The candidates are 11 crystals of four elements, and the target is a mean nearest-neighbour distance of 2.001 Å, within 0.010 Å. Calculations with CHGNet 0.3.0 in the chgnet package treat them one at a time. The search can draw on the mean atomic mass, which is known for every candidate:

| candidate | mean atomic mass (u) |
|---|---|
| HfTi2TaO8 (Pmmm) | 48.60 |
| Ba2TaBiO6 (P4/mmm) | 76.06 |
| Mg2GaAgSe4 (Pmn2_1) | 67.76 |
| La2LuYO6 (P3m1) | 63.77 |
| BaCoCO2 (P4/mmm) | 48.05 |
| Zr2HfMoO8 (Pmm2) | 48.74 |
| MgCd2CuO4 (R3m) | 47.08 |
| Hf2AgSbO6 (R3) | 68.26 |
| MgZnCd2O4 (R3m) | 47.31 |
| Li4FeCo3O8 (R-3m) | 24.27 |
| Sr3ZrTi2O9 (P4/mmm) | 39.59 |

The choice is guided by earlier results for crystals of four elements: in these, a higher mean atomic mass mostly comes with a larger mean nearest-neighbour distance.

The search opens with BaCoCO2, at 2.138 Å.

The next candidate, Sr3ZrTi2O9, has a lower mean atomic mass of 39.59 u, chosen because the last result was too high. Its result is 2.146 Å.

Contrary to the rule of thumb, Sr3ZrTi2O9 takes the value further from the target, which shows that the mean atomic mass alone does not decide it. The search goes on. The next candidate, Li4FeCo3O8, has a lower mean atomic mass of 24.27 u, chosen because the last result was too high. Its result is 1.996 Å.

This is the crystal sought, and the search ends.